Which of 13 crystals of space group P-3m1 has a maximum zone-centre phonon frequency without LO shift of 270 cm⁻¹, within 20 cm⁻¹? Candidates were calculated one at a time with MACE-MPA-0 in MACE 0.3.16. Earlier calculations had already given the volume per atom of every candidate. These values are listed below.

```
candidate    volume per atom (Å³)
ZrHf3Nb2N6                  11.56
ZrTa2SiC2                   13.84
Ti8Al2C3N3                  11.72
ZrTi2Pb3Se9                 27.09
YSc5N6                      12.07
Ir2RuSi6                    15.57
ZrSn2Pb3O9                  14.35
LuInCu2O4                   14.63
Ba2TiMoS6                   23.15
TaW2MoN4                    10.24
HfTa2SiC2                   13.60
CrW2                        15.07
TiTa2SiC2                   12.71
```

The choice was guided by earlier results for crystals of space group P-3m1, in which a larger volume per atom mostly went with a lower maximum zone-centre phonon frequency without LO shift. TaW2MoN4 came first and gave a maximum zone-centre phonon frequency without LO shift of 586 cm⁻¹. Too high, so the search moved to a larger volume per atom, choosing Ir2RuSi6 at 15.57 Å³. It gave 326 cm⁻¹. The result was too high. Next came Ba2TiMoS6, with a larger volume per atom of 23.15 Å³, which gave 345 cm⁻¹. With Ba2TiMoS6, the result moved away from the target despite its volume per atom. The rule of thumb did not hold here, and the search went on. Since the value exceeded the target, ZrTi2Pb3Se9, with its larger volume per atom of 27.09 Å³, was taken next, giving 276 cm⁻¹. This crystal met the target within the tolerance, so the search ended here.